The target is a static permittivity of 5.19 for CsBr (rock salt), to within 0.05. The setting varied is pressure, and each run uses PBEsol in ABINIT 10.8.3. The data cover the settings 0, 1, 2 and 3 GPa and no others.

At 2 GPa, the starting point, the result is 4.89. Too low, and with only one point the trend is unknown. A run at 3 GPa gives 4.73.

A straight line through the last two runs reaches the target at about 0.1 GPa. The nearest available setting is 0 GPa, which gives 5.76. With the target bracketed by 0 GPa and 2 GPa, a run at 1 GPa follows and yields 5.17. That result meets the target of 5.19 within the tolerance, so no further runs are needed.